**Finding the strain along the line at right angles to a shortest lattice vector under uniaxial stress that gives PtSe2 (single layer) a chosen band gap**

We want the band gap of PtSe2 (single layer) to come to 1.13 eV, give or take 0.01 eV, by changing the strain along the line at right angles to a shortest lattice vector under uniaxial stress. Each run is a calculation with LDA in Quantum ESPRESSO. A relaxation with PBEsol preceded these calculations and provided the crystal structures. Only the following settings are available for runs: 0, +1, +2 and +4 %.

The first run, at +1 %, gives 1.31 eV. The first value lies above the target. To learn which way to move, we add a run at 0 %, giving 1.34 eV.

That step led away from the target, so we go to the other side, to +4 %, and find 1.14 eV. The value falls within the tolerance, so no further runs are needed. In all, the search took three runs.